**Finding the strain along [001] under uniaxial stress that gives TiO2 (P4_2/mnm) the volume per atom we want**

Our task is to find the strain along [001] under uniaxial stress at which TiO2 (P4_2/mnm) has a volume per atom of 10.87 Å³, within 0.01 Å³. We shall do this by running PBE+U calculations in SIESTA. You cannot pick any setting you like, though. A run can be carried out at -2.4, -1.6, -0.8 and 0 % only.

Starting at 0 %, we obtain 10.97 Å³. At the moment the value is too high. It helps to recall that stretching a crystal usually gives it more volume. Following this, we choose -1.6 %, and the result is 10.91 Å³. A straight line through the last two runs reaches the target at about -2.67 %. The nearest setting available is -2.4 %, which gives 10.87 Å³. That is close enough to the target of 10.87 Å³, and we can stop.